Searching among crystals of three elements for a wanted minimum direct gap

We want to find, among 14 crystals of three elements, a crystal with a minimum direct gap of 0.958 eV, allowing 0.100 eV either way. The minimum direct gap is calculated for one candidate after another with r2SCAN+D3(BJ) in the unnamed code.

The table below lists the mean nearest-neighbour distance of each candidate, taken from earlier calculations.

```
candidate  structure  mean nearest-neighbour distance (Å)
GaInO3          R-3c                               1.9885
K3Na3Bi2       P-6m2                               3.3609
Sc4S3O3         P2/m                               2.2397
AlGa2Sb3        P3m1                               2.6443
AlAgO2      P6_3/mmc                               1.9585
Ga2TeSe          R3m                               2.4955
ZnSn3O4         I4mm                               2.0747
BiSb5Te9          Cm                               3.0293
H6SeC8          P2_1                               1.2098
SnSeS           P2/m                               2.6223
Zr3Hf2S10       C2/m                               2.5487
H3SeC4        P2_1/c                               1.2155
Ga2InN3        I-4m2                               1.9862
LiNbO3          R-3c                               1.9530
```

Among crystals of three elements, earlier results show that the minimum direct gap is mostly smaller when the mean nearest-neighbour distance is larger. This guides our choice of candidate.

The first candidate is Ga2InN3, and its minimum direct gap comes out as 1.072 eV. Too high. The next candidate should have a larger mean nearest-neighbour distance, so we take ZnSn3O4, at 2.0747 Å, and get 2.224 eV. This is a reminder that a rule of thumb can fail: ZnSn3O4 took us further from the target. The mean nearest-neighbour distance is not the only factor, so we keep searching. To bring the value down toward the target, we try BiSb5Te9, with a larger mean nearest-neighbour distance of 3.0293 Å. The result is 0.364 eV. From a linear estimate through the last two points, the target lay near a mean nearest-neighbour distance of 2.7244 Å. The nearest candidate left was AlGa2Sb3, with 2.6443 Å. Its result was 0.769 eV. If the mean nearest-neighbour distance and the result were linked by a straight line, the target would sit at about 2.4646 Å. We choose Ga2TeSe, whose mean nearest-neighbour distance of 2.4955 Å is closest, and get 0.918 eV. This lies within the tolerance, so the search ends with this crystal.